## Searching crystals that contain bismuth for a target minimum direct gap

Which of 11 crystals that contain bismuth has a minimum direct gap of 0.815 eV, within 0.100 eV? To find out, we calculate the minimum direct gap with PBEsol in GPAW 26.7.0 for one candidate after another. For each candidate, the volume per atom from earlier calculations is as follows.

```
candidate   structure  volume per atom (Å³)
LiBiSe2          R-3m                  23.5
Cs4NiPdBi4       C2/m                  38.7
BaCaMg4Bi4       P2/m                  31.6
Al2InBiP2          Cm                  25.3
TaBiO4       I4_1/amd                  15.6
Sn2Bi2O7        Fd-3m                  13.6
AgBiSe2           R3m                  29.7
TaNbBi2O8          Pm                  13.9
CuBiTeSe          R3m                  30.0
Li3Bi           Fm-3m                  18.6
Na6BiSbO8          P2                  12.7
```

We rely on a trend seen in earlier results for crystals that contain bismuth. Those with a larger volume per atom mostly have a smaller minimum direct gap. The search begins with AgBiSe2, and the result is 1.162 eV. The value is too high, which points to a larger volume per atom. The next choice, BaCaMg4Bi4 at 31.6 Å³, yields 0.439 eV. A straight line through the last two results puts the target at a volume per atom of about 30.6 Å³. Of the remaining candidates, CuBiTeSe comes nearest (30.0 Å³), and it gives 0.753 eV. This crystal is the one the search was for. It took three runs to find it.